At which shear strain between [001] and [010] does the mean nearest-neighbour distance of Fe9CoPt2 (P2/m) come to 2.4230 Å within 0.0010 Å? This was determined from a series of EAM calculations performed with LAMMPS 22 Jul 2025. Runs are available at 0, +1.2, +2.4 and +3.6 % and at no other settings.

At +2.4 %, the calculated value is 2.4348 Å.

As the result lies above the target and one point alone does not show which way to proceed, we tried +3.6 % next, obtaining 2.4235 Å.

As this falls within the tolerance, the search stops, having taken two runs in total.